Finding the strain along a shortest lattice vector under uniaxial stress that gives WMo3S8 (single layer) the wanted minimum direct gap

We want to find the strain along a shortest lattice vector under uniaxial stress at which WMo3S8 (single layer) has a minimum direct gap of 1.567 eV, within 0.009 eV. The runs are done with PBE in PySCF. The crystal structures had been relaxed with r2SCAN before these calculations. Keep in mind that calculations are available only at 0, +1.5, +3 and +4.5 %, so the answer has to be one of these settings.

At 0 %, the first calculation yields 1.693 eV. Result of the first run, at an extreme setting: too high. Settings on one side are therefore excluded, and +1.5 % is run next. It gives 1.631 eV. A straight line through the last two runs reaches the target at about +3.0 %. The nearest available setting is +3 %, which gives 1.571 eV. This meets the target of 1.567 eV within the tolerance, so no further runs are needed.